Finding the biaxial strain in the (111) plane at which CdTe (zinc blende) reaches a target strain normal to the plane

Using LAMMPS with Stillinger-Weber, we search for the biaxial strain in the (111) plane that gives CdTe (zinc blende) a strain normal to the plane of 1.414 %, accepting any result within 0.100 % of this value. Within the present set of calculations, the setting can take only the values -2, -1, +1 and +2 %, and values in between are not accessible.

A first calculation at +1 % gives a value of −0.728 %. As the current result is too low and a crystal that is stretched in a plane usually gets thinner across it, the search continues on the side this indicates, with −2 %. That run gives 1.465 %. After two runs, the setting −2 % gives 1.465 % and so meets the target of 1.414 %. Interpolation between the results places the exact value of 1.414 % at about −1.93 %.